# Search for the biaxial strain in the (001) plane that gives MgZn6O7 (Cm) the wanted volume per atom

For MgZn6O7 (Cm), the biaxial strain in the (001) plane was sought at which the calculated volume per atom equals 12.454 Å³ within 0.008 Å³. All runs used SevenNet-0 in SevenNet 0.13.0. Only the settings 0, +0.5, +1 and +1.5 % were accessible in the calculations.

The first run, at 0 %, gives 12.398 Å³.

Given that stretching a crystal usually gives it more volume, and that the value so far is too low, the next setting is +1 %. It gives 12.477 Å³.

Joining the last two runs by a straight line gives an estimate of about +0.71 %, and the closest setting that can be used, +0.5 %, gives 12.438 Å³.

The settings +0.5 % and +1 % are neighbours among those available, and the target of 12.454 Å³ lies between their results. Neither result is within the tolerance, however. The closer of the two is +0.5 %, with 12.438 Å³, and a straight line between the two results reaches 12.454 Å³ at about +0.71 %.